The question is at which biaxial strain in the (001) plane the mean nearest-neighbour distance of TiSi2C3 (I-4m2) comes to 1.9509 Å, within 0.0010 Å. The runs use PET-OMat-S in UPET. Runs are possible only at 0, +1, +2 and +3 %.

First run at +1 %. Result: 1.9353 Å.

The value is too low. We know that stretching a crystal usually moves its atoms apart. So we move to +2 %. The result is 1.9430 Å.

A straight line through the last two runs reaches the target at about +3.0 %. The nearest available setting is +3 %. It gives 1.9507 Å.

This is close enough. The search stops.